### A target minimum direct gap among crystals of space group Cmc2_1

We search 9 crystals of space group Cmc2_1 for one with a minimum direct gap of 4.3 eV, within 0.2 eV. One candidate at a time is calculated with HSE06@PBE in GPAW. The crystal structures were relaxed beforehand with a different method, PBEsol. The table below lists the mean atomic mass of each candidate, which is already known.

\begin{tabular}{lr}
\hline
candidate & mean atomic mass (u) \\
\hline
BaSr2Sb2 & 111 \\
Li2SiO3 & 15 \\
Ba2YInSe5 & 97 \\
Li2GeO3 & 22 \\
BaCa2Sb2 & 92 \\
Li2SnO3 & 30 \\
Ga2InAs3 & 80 \\
Si2N2O & 20 \\
Li2PbO3 & 45 \\
\hline
\end{tabular}

Earlier results for crystals of space group Cmc2_1 show that those with a higher mean atomic mass mostly have a smaller minimum direct gap. This rule guides the choice of the next candidate.

Candidate 1 is Si2N2O, with a calculated minimum direct gap of 6.5 eV. To lower the result, we choose a higher mean atomic mass. The candidate Li2PbO3 (45 u) gives 2.5 eV. Linear estimate: a mean atomic mass of about 34 u. Nearest candidate left: Li2SnO3, with 30 u. Result: 3.7 eV. Linear estimate from the last two results: mean atomic mass about 23 u. The nearest remaining candidate, Li2GeO3 at 22 u, gives 5.6 eV. The search stops after four runs without a result. According to the results so far and the guiding rule, the mean atomic mass of the wanted crystal should lie between 22 u and 30 u. No candidate left untried lies within this interval. The closest value came from Li2SnO3: 3.7 eV.